Target mean nearest-neighbour distance of NaLiCu2Se2 (P4mm) and the corresponding strain along [001] under uniaxial stress

For NaLiCu2Se2 (P4mm), the strain along [001] under uniaxial stress that brings the mean nearest-neighbour distance to 2.6069 Å within 0.0005 Å was sought through calculations with PBEsol in VASP 6.6.1. No settings other than -3, -1.5, 0, +1.5 and +3 % can be used in the calculations.

The first run, at -1.5 %, gave 2.6032 Å.
The result up to this point was too low. This, together with the fact that stretching a crystal usually moves its atoms apart, led to 0 % being calculated next, and 2.6047 Å was obtained.
A straight line through the last two runs reaches the target at about +2.2 %. The nearest available setting, +1.5 %, gave 2.6057 Å.
A linear estimate from the last two runs places the target near +3.3 %. The run was made at +3 %, the closest setting available, and gave 2.6071 Å.
The target of 2.6069 Å was thus met within the tolerance, and no further runs were made.

The calculations described above are collected in the table that follows, in the order in which they were made.

```
strain (%)  mean nearest-neighbour distance (Å)
-1.5                                     2.6032
0                                        2.6047
1.5                                      2.6057
3                                        2.6071
```